Matching a set Young's modulus within crystals that contain tantalum

This entry identifies which of 12 crystals that contain tantalum has a Young's modulus of 439 GPa, within 10 GPa. It calculates the Young's modulus for one candidate at a time with PET-OMAD-S in UPET. The table below lists the formation energy for each candidate, taken from earlier calculations.

| candidate | structure | formation energy (eV/atom) |
|---|---|---|
| TaNb2V3C6 | P-6 | −0.06 |
| Ti2TaB6 | R-3m | −1.02 |
| TaWMo3 | Cm | −0.06 |
| Ta5Pt2W | P-4m2 | −0.37 |
| TaNbMoP3 | P-6 | −0.96 |
| Ti2TaAl5 | Pmm2 | −0.35 |
| HfTaNbC3 | Imm2 | −0.81 |
| Ta4WC5 | C2/m | −0.51 |
| ZrTaMoSi6 | P2 | −0.58 |
| TaMoN2 | Pmm2 | −0.95 |
| TaMo | P4/nmm | −0.12 |
| TaPt | P4/mmm | −0.66 |

For crystals that contain tantalum, earlier results link a higher formation energy to a lower Young's modulus in most cases. The choice of the next candidate follows this trend. Starting with Ta4WC5, the search obtains 389 GPa. That is too low, so the next candidate has a lower formation energy: TaPt, with a formation energy of −0.66 eV/atom. It gives 310 GPa. Contrary to the rule of thumb, the value for TaPt lies further from the target, so other factors besides the formation energy play a part. Since the value lies below the target, the search picks Ti2TaB6, whose formation energy of −1.02 eV/atom is lower. It gives 535 GPa. The last two results, joined by a straight line, point to a formation energy of about −0.87 eV/atom. HfTaNbC3 (−0.81 eV/atom) lies nearest and gives 395 GPa. By a linear estimate, the target corresponds to a formation energy of about −0.88 eV/atom. Of the candidates left, TaMoN2 with −0.95 eV/atom comes closest and returns 436 GPa. The search ends here, after five runs, with this crystal as the answer.